**HfTiN2 (P4/mmm): lattice parameter c as controlled by pressure**

Target: a lattice parameter c of 4.402 Å ± 0.002 Å for HfTiN2 (P4/mmm). The setting varied is pressure, and each run is a PET-OMat-S calculation in UPET 0.3.1. The available settings are limited to 0, 2, 4 and 6 GPa.

At 0 GPa, the starting point, the result is 4.412 Å. It is known that pressure usually shortens the lattice parameters. As the value at this point was too high, 4 GPa was chosen next and returned 4.390 Å. A straight line through the last two runs reaches the target at about 1.8 GPa. The nearest available setting is 2 GPa, which gives 4.401 Å. The result falls within the tolerance, which completes the search.